This section records a search for the biaxial strain in the (100) plane that brings the density of GaAlN2 (Pm) to 5.71 g/cm³, with a tolerance of 0.01 g/cm³. All runs use PBEsol in VASP. Calculations are available only at the following settings: -1.5, -0.75, 0, +0.75 and +1.5 %.

The first setting tried is 0 %, and the value there is 5.85 g/cm³. It is known that stretching a crystal usually lowers its density. With the current value too high, the next run therefore uses +0.75 % and returns 5.78 g/cm³. Drawing a straight line through the last two results gives about +1.50 % for the target. The run is made at +1.5 %, the nearest available setting, and yields 5.71 g/cm³. This value is acceptable, being within the tolerance, and the search concludes with three runs in all.